Pressure required for a target density in Co2NiSi6 (P-3m1)

This entry documents a search for the pressure at which Co2NiSi6 (P-3m1) attains a density of 5.264 g/cm³ (tolerance 0.010 g/cm³), using PBEsol in Quantum ESPRESSO. The search is restricted to the computed settings, namely 0, 2, 4, 6 and 8 GPa.

Starting at 0 GPa, the value obtained is 5.059 g/cm³. As pressure raises the density, and the value obtained so far was too low, the search continued with 2 GPa. The result was 5.111 g/cm³.

On a straight line through the last two results, the target lies at approximately 7.9 GPa. At 8 GPa, the closest available setting, the value is 5.259 g/cm³. As the result falls within the tolerance, the search is complete.